The question here is which biaxial strain in the (010) plane gives Si3GeSn4 (Pmm2) a mean nearest-neighbour distance of 2.5532 Å, within 0.0030 Å. I calculated it with r2SCAN in VASP 6.6.1. Runs are possible at -2.4, -1.2, 0, +1.2 and +2.4 % and at no other settings.

I began with 0 % and got 2.5706 Å. The result so far is too high. Since stretching a crystal usually moves its atoms apart, I moved to −2.4 %, which gives 2.5383 Å. A straight line through the last two runs reaches the target at about −1.3 %. The nearest setting available is −1.2 %, which gives 2.5540 Å. That meets the target: −1.2 %, with 2.5540 Å, after three runs.